Among 10 crystals that contain niobium, the aim is to find one whose formation energy equals -1.405 eV/atom to within 0.070 eV/atom. Candidates are calculated one after another with r2SCAN in the unnamed code. The following table reports the mean nearest-neighbour distance of each candidate from earlier calculations.

| candidate | mean nearest-neighbour distance (Å) |
|---|---|
| Zr3NbC2N2 (R-3m) | 2.2795 |
| TaNbP2O10 (Pm) | 1.6493 |
| NbWO4 (Cmmm) | 1.9889 |
| TiNbVN3 (I4mm) | 2.0641 |
| YNbSiGeSe8 (I-4m2) | 2.3982 |
| Nb3CN2 (Amm2) | 2.0936 |
| NbGaO4 (I-4m2) | 1.9658 |
| NbMoSi4 (C2/m) | 2.6306 |
| TaNb3N4 (P-6m2) | 2.2060 |
| Nb2C (CdI2 type) | 2.1974 |

The choice of candidates is guided by earlier results for crystals that contain niobium, in which a larger mean nearest-neighbour distance mostly coincides with a higher formation energy.

The calculation for TaNb3N4, taken first, yields -1.297 eV/atom.

This result is too high, so the next candidate has a smaller mean nearest-neighbour distance: Nb2C, with 2.1974 Å. It gives -0.620 eV/atom.

The result for Nb2C moved away from the target, against the rule of thumb, so the mean nearest-neighbour distance does not account for everything. The search continues. Because the result is too high, NbGaO4 is calculated next. Its mean nearest-neighbour distance of 1.9658 Å is smaller, and it yields -2.489 eV/atom.

The last two results, joined by a straight line, point to a mean nearest-neighbour distance of about 2.1001 Å. Nb3CN2, with 2.0936 Å, is the closest remaining candidate and gives -1.010 eV/atom.

From a linear estimate, the target corresponds to a mean nearest-neighbour distance of about 2.0595 Å. The search continues with TiNbVN3, whose mean nearest-neighbour distance of 2.0641 Å is nearest, and obtains -1.396 eV/atom.

The result for TiNbVN3, -1.396 eV/atom, lies within the tolerance, which ends the search after five runs.